The aim of this part is to find the pressure at which the maximum zone-centre phonon frequency without LO shift of Mg2SiGeN4 (Pc) reaches 940.74 cm⁻¹, to within 2.00 cm⁻¹, using r2SCAN calculations in the unnamed code. Only the settings 0, 2.5, 5 and 10 GPa were available for the runs.

The search begins at 5 GPa, where the result is 918.84 cm⁻¹. As the value so far is too low and one run gives no direction, a second calculation at 2.5 GPa was carried out, with the result 906.75 cm⁻¹. Drawing a straight line through the last two results, the target would be reached at about 9.5 GPa. The closest setting available is 10 GPa, and it gives 941.90 cm⁻¹. This meets the target of 940.74 cm⁻¹ within the tolerance, which brought the search to an end.